### Screening crystals of space group P6_3/mmc that contain oxygen for a given mean nearest-neighbour distance

The search looks among 11 crystals of space group P6_3/mmc that contain oxygen for one with a mean nearest-neighbour distance of 1.9427 Å, within 0.0100 Å. Each candidate is calculated in turn with MACE-MPA-0 in MACE 0.3.16.

The mean atomic mass is already available for each candidate. It is shown in the table.

<table>
<tr><th>candidate</th><th>mean atomic mass (u)</th></tr>
<tr><td>AlAgO2</td><td>42</td></tr>
<tr><td>AlAuO2</td><td>64</td></tr>
<tr><td>BaGeO3</td><td>52</td></tr>
<tr><td>AlGaO3</td><td>29</td></tr>
<tr><td>LaLuO3</td><td>72</td></tr>
<tr><td>SnO2</td><td>50</td></tr>
<tr><td>Zn2In2O5</td><td>49</td></tr>
<tr><td>YAgO2</td><td>57</td></tr>
<tr><td>GaInCd2O5</td><td>54</td></tr>
<tr><td>GaCuO2</td><td>41</td></tr>
<tr><td>BaPdO3</td><td>58</td></tr>
</table>

For crystals of space group P6_3/mmc that contain oxygen, earlier results link a higher mean atomic mass with a larger mean nearest-neighbour distance in most cases. The choice of the next candidate followed this rule.

The first calculation, for AlAuO2, gives 1.9934 Å. The result is above the target. So the next candidate has a lower mean atomic mass: BaPdO3, at 58 u. It gives 2.2172 Å. For BaPdO3, the value went the wrong way. So the mean atomic mass alone does not decide the result. The search goes on. Since the result is too high, I moved to AlGaO3, whose mean atomic mass is lower at 29 u. The result is 1.9406 Å. This crystal is the one sought. The search needed three runs in total.